## On the share of Zn replaced by Mg at which ZnS (wurtzite) attains a set static permittivity

Target: a static permittivity of 8.5 for ZnS (wurtzite), within 0.1, reached by adjusting the share of Zn replaced by Mg. Each run is a PBEsol calculation in VASP. Runs can be performed at the following settings only: 0, 16.7, 50, 83.3 and 100 %.

First, 0 % is tried, giving 8.8. The result from the first run, made at one end of the settings, is too high. The search is thus confined to one side, and 16.7 % follows. The value obtained is 8.5. The target is met at 16.7 %, with 8.5, after two runs.